## Searching crystals that contain rhenium for a given formation energy

Of 14 crystals that contain rhenium, one is sought whose formation energy is −1.752 eV/atom, within 0.090 eV/atom. Runs use PBE in CP2K 2026.2, one candidate after another.

Earlier calculations give the mean nearest-neighbour distance of each candidate, as listed below.

```
candidate   structure  mean nearest-neighbour distance (Å)
ReO3        ReO3 type                                1.880
Re6GeSnC2      P4/mmm                                2.222
ReWMoS9          P3m1                                2.173
CsReO4       I4_1/amd                                1.984
Sr3ReH7      P6_3/mmc                                2.054
ReWO6          P4/mmm                                1.880
VRe3             Cmmm                                2.614
YTaZnRe         F-43m                                2.883
TiReSnTe6          Cm                                2.787
Y2Re4Si2BC       C2/m                                2.229
Re3MoSb2S4         Pm                                2.437
LuAlNiRe        F-43m                                2.747
TaNbRe2          P2/m                                2.748
ZnRe2          I4/mmm                                2.627
```

Among crystals that contain rhenium, a larger mean nearest-neighbour distance has mostly gone with a higher formation energy in earlier results. The search uses this as a guide, within crystals that contain rhenium.

First candidate: ReWMoS9. It gives 0.018 eV/atom. Above the target, so the search moves to a smaller mean nearest-neighbour distance. ReO3, with 1.880 Å, gives −1.727 eV/atom. The crystal matches the target of −1.752 eV/atom, so no further crystals need checking.